Using MACE-MPA-0 in MACE 0.3.16, we determined the thickness of a film with (110) faces required for the mean nearest-neighbour distance of FeNi (P4/mmm) to equal 2.4820 Å within 0.0030 Å. Runs are available at 3.5, 7, 10.5 and 14 Å and at no other settings.

At 3.5 Å, the initial run gave a value of 2.4240 Å.

The result at the limiting setting was too low, which left a single direction open for the search. The value obtained with 10.5 Å was 2.4823 Å.

The result is within the tolerance, and no further runs were needed. In total the search took two runs.